Which of 13 films with (0001) faces that contain oxygen has an electron affinity of 2.33 eV, within 0.20 eV? This is answered by calculating the electron affinity of one candidate at a time, with PBE in VASP. For each candidate, the band gap is already known from previous calculations. These values are listed below.

| candidate | crystal structure | film | band gap (eV) |
|---|---|---|---|
| MgO(0001) | – | 11 Å, Mg at the surface | 3.312 |
| Al2GaBiO6(0001) | – | 9 Å, Bi at the surface | 3.339 |
| GeO2(0001) | P3_121 | 13.4 Å | 3.215 |
| Y2O3(0001) | R-3c | 5.1 Å | 2.020 |
| GaIn3O6(0001) | – | 10 Å, Ga at the surface | 1.608 |
| Lu2SeO2(0001) | – | 12 Å, Se at the surface | 1.042 |
| YIn3O6(0001) | – | 10 Å, Y at the surface | 1.794 |
| TiZnO3(0001) | R-3 | 9.4 Å | 3.130 |
| ZnSnO3(0001) | R-3 | 4.8 Å | 2.374 |
| GdH3O3(0001) | P6_3/m | 5.4 Å | 3.018 |
| MgSiO3(0001) | R-3 | 18.3 Å | 4.088 |
| Ga2O3(0001) | – | 9 Å, Ga at the surface | 2.606 |
| SnO2(0001) | P3_221 | 12.8 Å | 1.440 |

Within films with (0001) faces that contain oxygen, previous results show an opposite trend between the two properties: as the band gap increases, the electron affinity mostly decreases. The next candidate is chosen with this in mind.

The search starts with TiZnO3(0001), whose electron affinity turns out to be 3.23 eV.

Too high, so the next choice is Al2GaBiO6(0001), whose band gap is larger (3.339 eV). The result is 1.11 eV.

Drawing a straight line through the last two points gives a band gap of roughly 3.219 eV for the target, and the nearest remaining candidate, GeO2(0001) (3.215 eV), yields 5.13 eV.

The last result is too high, so a crystal with a larger band gap is next: MgO(0001), whose band gap is 3.312 eV. It gives 2.22 eV.

This is the crystal that was looked for, found after four runs.